## Selection of a crystal with a specified electron affinity from films that contain arsenic

The search concerned 11 films that contain arsenic. An electron affinity of 3.67 eV, with a tolerance of 0.04 eV, was to be found, and the candidates were calculated one at a time at the SCAN level with GPAW. The calculations were based on structures relaxed in advance with PBE. The candidates are listed below together with their band gap, taken from earlier calculations.

| candidate | crystal structure | film | band gap (eV) |
|---|---|---|---|
| AlAs(110) | zinc blende | 10.1 Å | 1.08 |
| Al2Ga3As5(100) | Imm2 | 6.1 Å | 0.54 |
| Ga2InAsP2(100) | – | 8 Å, As at the surface | 1.48 |
| Al3GaAs3P(010) | Cm | 4.0 Å | 2.19 |
| Al6As5P(10-10) | P31m | 18.1 Å | 1.82 |
| Al2GaAs2P(010) | Imm2 | 18.0 Å | 1.32 |
| AlGa2AsP2(11-20) | P3m1 | 4.0 Å | 2.19 |
| Ga4In2SbAsP4(100) | – | 8 Å, Sb at the surface | 1.36 |
| In3SbAs2(110) | – | 13 Å, Sb at the surface | 0.37 |
| InAs(110) | – | 13 Å, As at the surface | 0.66 |
| GaAs(110) | zinc blende | 6.1 Å | 0.52 |

For films that contain arsenic, it was found earlier that the electron affinity is mostly smaller where the band gap is larger. This trend is used in selecting candidates. For In3SbAs2(110), calculated first, the result was 4.29 eV. The value exceeds the target. Accordingly, Ga4In2SbAsP4(100), whose band gap is larger at 1.36 eV, was calculated next and yielded 3.83 eV. A linear estimate from the last two results placed the target at a band gap of about 1.70 eV. The nearest candidate left was Al6As5P(10-10) (1.82 eV), which gave 3.79 eV. Since the last result was too high, a candidate with a larger band gap was taken. For Al3GaAs3P(010) (2.19 eV), 3.69 eV was obtained. This crystal is therefore the one that was sought, and the search is ended.